The task in this entry is to find the share of In replaced by Al at which the lattice parameter a of In4As3P (Pmm2) comes to 4.267 Å, with a tolerance of 0.010 Å. I use PET-OMAD-S in UPET. Only the settings 0, 25, 50, 75 and 100 % are open to calculation.

I start at 25 % and obtain 4.191 Å. This lies too low, but from one point I cannot tell which way the setting should move. A second run at 50 % gives 4.105 Å.

A straight line through the last two runs reaches the target at about 3 %. The nearest setting available is 0 %, which gives 4.269 Å. This meets the target of 4.267 Å within the tolerance, so no further run is needed.

I list all runs described above in the order in which I made them.

```
share replaced (%),a (Å)
25,4.191
50,4.105
0,4.269
```